Calculations with PBEsol in VASP 6.6.1 are used to answer one question: at which biaxial strain in the (0001) plane does CuScO2 (R-3m) reach a volume per atom of 12.899 Å³, within 0.040 Å³? The choice is restricted. Runs are possible at 0, +1.5, +3 and +4.5 %, and not at values in between.

A first calculation at 0 % gives 12.607 Å³.

Here the result is too low. Since stretching a crystal usually gives it more volume, we can tell where to look rather than guess. The next run uses +1.5 %, and it yields 12.880 Å³.

That is close enough to 12.899 Å³, and we can stop here.